The search covers 10 crystals that contain antimony. The target is a maximum zone-centre phonon frequency without LO shift of 314.24 cm⁻¹ with a tolerance of 6.00 cm⁻¹, and each candidate is calculated singly with LDA in SIESTA. Earlier calculations give the bulk modulus of each candidate. The values are listed below.

| candidate | bulk modulus (GPa) |
|---|---|
| Ga2InSb3 (P3m1) | 51 |
| Al2SbAs (R3m) | 64 |
| InAlSb2 (P-4m2) | 53 |
| GaAlSb2 (P-4m2) | 56 |
| Sb2Te2Se (R3m) | 51 |
| In4Sb3P (P-43m) | 52 |
| Zn2SbBr (R3m) | 41 |
| Bi3Sb (Pm) | 41 |
| InAlSb2 (P3m1) | 52 |
| NbFeSb (half-Heusler) | 200 |

For crystals that contain antimony, those with a higher bulk modulus have mostly shown a higher maximum zone-centre phonon frequency without LO shift in earlier results. The choice of the next candidate follows this pattern. For the first candidate, In4Sb3P, the maximum zone-centre phonon frequency without LO shift is 283.55 cm⁻¹. Since the result is too low, a candidate with a higher bulk modulus is chosen. Al2SbAs has a bulk modulus of 64 GPa and gives 364.57 cm⁻¹. A straight line through the last two results puts the target at a bulk modulus of about 57 GPa. Of the remaining candidates, GaAlSb2 comes nearest, with 56 GPa. It gives 333.96 cm⁻¹. This result is too high. A crystal with a lower bulk modulus is taken next. This is InAlSb2 (P-4m2), with a bulk modulus of 53 GPa, and it gives 317.36 cm⁻¹. This is the crystal that was looked for. No further candidate needs to be examined.